## Identification of a crystal of prescribed band gap among crystals of two elements

Among 10 crystals of two elements, a crystal with a band gap of 2.97 eV (tolerance 0.20 eV) is sought. Candidates are calculated one after the other with mBJ using VASP. The calculations were performed on structures previously relaxed at the PBEsol level.

The mean atomic mass of each candidate is already known and is listed below.

| candidate | structure | mean atomic mass (u) |
|---|---|---|
| BP | wurtzite | 20.9 |
| SbAs | P2_1/m | 98.3 |
| ZnSe | wurtzite | 72.2 |
| Si3N4 | Fd-3m | 20.0 |
| ZnF2 | rutile | 34.5 |
| AlH3 | R-3c | 7.5 |
| Si4Ge | R3m | 37.0 |
| HgS | P6_3mc | 116.3 |
| Si5Sn | Imm2 | 43.2 |
| Na2S | Pnma | 26.0 |

Among crystals of two elements, those with a higher mean atomic mass have mostly been found to have a smaller band gap. The choice is guided accordingly.

1. The first crystal calculated is ZnF2, with a band gap of 6.58 eV.
2. The value exceeds the target. Next, SbAs is chosen for its higher mean atomic mass (98.3 u), and 0.00 eV is obtained.
3. A straight line through the last two results puts the target at a mean atomic mass of about 69.5 u. Of the remaining candidates, ZnSe comes nearest (72.2 u) and gives 2.92 eV.

The crystal looked for is thus identified, its result matching the target of 2.97 eV.